**Finding the share of Si replaced by Ge that gives CaSi2 (R-3m) a target lattice parameter a**

I searched for the share of Si replaced by Ge that gives CaSi2 (R-3m) a lattice parameter a of 3.9706 Å, accepting a deviation of 0.0070 Å. All runs used r2SCAN with VASP. Runs are possible at 0, 37.5, 50, 87.5 and 100 % and at no other settings.

At 0 %, the calculation gives 3.8375 Å.

With the first run at the end of the available range giving a value that is too low, all remaining settings lie on one side of it. Of these, 50 % is tried next and gives 3.9015 Å.

Since the previous step helped but did not suffice, 100 % was tried next and gave 3.9748 Å.

That is close enough to the target of 3.9706 Å, and the search concludes after three runs.

For reference, interpolation between the calculated points puts the exact value of 3.9706 Å at roughly 97.1 %.

For completeness, the runs are listed here in the order in which they were done.

```json
[
  {"share replaced (%)": 0, "a (Å)": 3.8375},
  {"share replaced (%)": 50, "a (Å)": 3.9015},
  {"share replaced (%)": 100, "a (Å)": 3.9748}
]
```